The share of In replaced by Al at which the density of GaIn3Te3Se (Immm) reaches 5.909 g/cm³, within 0.070 g/cm³, is sought by calculations with PBEsol in GPAW 26.7.0. Runs are possible only at the following settings: 0, 33.3, 66.7 and 100 %.

A first run is made at 0 % and gives 6.777 g/cm³. 33.3 % was chosen next and gave 6.332 g/cm³. It was selected because the first run, made at an extreme setting, gave a value that was too high, which leaves only the settings on one side. The last two runs, joined by a straight line, point to about 65 %. The nearest setting that can be used is 66.7 %, where 5.939 g/cm³ is found. This lies within the tolerance of the target, and the search is stopped here.